We determine the pressure at which Y2AlBN4 (Cm) has a lattice parameter c of 6.2095 Å. The tolerance is 0.0030 Å. Calculations use PBE as implemented in VASP. Calculations are available only at 0, 2.5, 5, 7.5 and 10 GPa.

We begin with 2.5 GPa, which gives 6.1963 Å. The result to date is too low. The next step follows from the fact that pressure usually shortens the lattice parameters. Setting 0 GPa gives 6.2074 Å. The search is complete after two runs, as this result lies within the tolerance.